This section looks for the biaxial strain in the (0001) plane at which the band gap of K2TaNbO6 (R3m) comes to 3.982 eV (to within 0.020 eV). The calculations use HSE06 in VASP 6.6.1. The geometries were not relaxed with the method used here but beforehand with PBE. The choice of settings is limited to 0, +1.5, +3 and +4.5 %, and no further values can be calculated.

A first calculation at 0 % yields 3.538 eV.

With the first run already at an end of the range and its value too low, there was just one direction left to go. Moving that way to +3 % gave 3.838 eV.

Drawing a straight line through the last two results, we expect the target at about +4.4 %. The nearest setting we can use is +4.5 %. It gives 3.971 eV.

The value lies inside the tolerance, so the search finishes with three runs.